**Tuning the mean nearest-neighbour distance of BaO (NiAs type) through the biaxial strain in the (0001) plane**

For BaO (NiAs type), the biaxial strain in the (0001) plane is to be found at which the mean nearest-neighbour distance comes to 2.748 Å, with a tolerance of 0.001 Å. The runs are done with r2SCAN in the unnamed code. Runs can be performed at the following settings only: -1, -0.5, 0, +0.5 and +1 %.

The search is started at 0 %, where 2.742 Å results.

Because stretching a crystal usually moves its atoms apart, a value that is too low indicates on which side the next setting should lie. The setting +0.5 % was taken and yielded 2.748 Å.

This result is accepted, as it falls within the tolerance of the target. The search required two runs.